The target is a change in volume per atom of -3.95 % for LiCoSeO (R3m), within 0.20 %. To find the pressure that gives it, runs with PET-OMat-S in UPET 0.3.1 were made. For this search, the permitted settings are 1.5, 3, 4.5 and 6 GPa and no others.

The first run, at 6 GPa, gives -7.30 %. Because the opening run already used the outermost setting and came out too low, the search could move in one direction only. The next run used 3 GPa, with the result -3.86 %. That is close enough to -3.95 %, so the search stops after two runs. About 3.08 GPa would give exactly -3.95 %, interpolating between the runs.